Which biaxial strain in the (0001) plane gives MoTeSe (R3m) the mean nearest-neighbour distance we want?

The task is to find the biaxial strain in the (0001) plane at which MoTeSe (R3m) has a mean nearest-neighbour distance of 2.604 Å, within 0.002 Å. I use PBE+D3(BJ) in VASP for the calculations. For this exercise, runs are possible at -2.4, -1.2, 0, +1.2 and +2.4 % only.

Starting at 0 %, I obtain 2.596 Å. With the value too low, I look at what we know: stretching a crystal usually moves its atoms apart. This points me to +1.2 %, and that run gives 2.605 Å. This meets the target of 2.604 Å within the tolerance, and the search stops. By interpolation between runs, the setting for exactly 2.604 Å is about +1.07 %.